Control of the lattice parameter c of AlCuF4 (Cmmm) by the pressure

Which pressure gives AlCuF4 (Cmmm) a lattice parameter c of 2.892 Å, within 0.001 Å? Runs with PBE+D3(BJ) in SIESTA 5.4.2 settle the question. Calculations are available only at the following settings: 0, 0.5, 1 and 2 GPa.

A first run is made at 0 GPa. It gives 2.894 Å.

Because pressure usually shortens the lattice parameters and the value so far is too high, 0.5 GPa is the setting to try next. It gives 2.891 Å.

With this value inside the tolerance, the search is complete after two runs.